Tuning the volume per atom of Ta3CN2 (C2/m) by strain along [100] under uniaxial stress

Calculations with PET-OMAD-S in UPET 0.3.1 are used to find the strain along [100] under uniaxial stress that brings the volume per atom of Ta3CN2 (C2/m) to 10.653 Å³, within 0.005 Å³. Calculations can be done at -1, -0.5, 0, +0.5 and +1 % and at no other setting.

The first run, at 0 %, gives 10.681 Å³. It is known that stretching a crystal usually gives it more volume. With the current value too high, the search continues at -1 %, which yields 10.630 Å³. A linear estimate from the last two runs puts the target at about -0.55 %. The nearest available setting, -0.5 %, gives 10.656 Å³. With this value the target of 10.653 Å³ is met, and no further run is needed.